# Tuning the mean nearest-neighbour distance of GaP (zinc blende) by biaxial strain in the (001) plane

Problem: find the biaxial strain in the (001) plane for which the mean nearest-neighbour distance of GaP (zinc blende) equals 2.395 Å within a tolerance of 0.001 Å. Calculations use PBE in CP2K 2026.2. Consider only -0.8, 0, +0.8 and +1.6 %, since runs at any other setting are not possible here.

The run at 0 % returns 2.387 Å. The current result is too low. It is known that stretching a crystal usually moves its atoms apart. The search therefore moves to +1.6 %, which gives 2.402 Å. From the last two runs, a linear estimate gives +0.85 %. The run at the nearest setting, +0.8 %, yields 2.395 Å. This lies within the tolerance, and the search ends.